Our task is to locate the share of Al replaced by Ga that brings the Poisson's ratio of AlAs (zinc blende) to 0.269, within 0.001, by means of PET-OMat-S+D3(BJ) calculations in UPET 0.3.1. Calculations are available only at the following settings: 0, 25, 50, 75 and 100 %.

The first run, at 50 %, gives 0.261. The value falls short of the target, but one run does not tell us which way to proceed. We therefore try 0 %, which gives 0.271. The runs at 0 % and 50 % bracket the target. A calculation at 25 %, between these two, gives 0.266. No available setting meets the target of 0.269. It lies between the results for the neighbouring settings 0 % and 25 %, but both fall outside the tolerance. The nearest result is that for 0 %, namely 0.271, and linear interpolation places the target at about 10 %.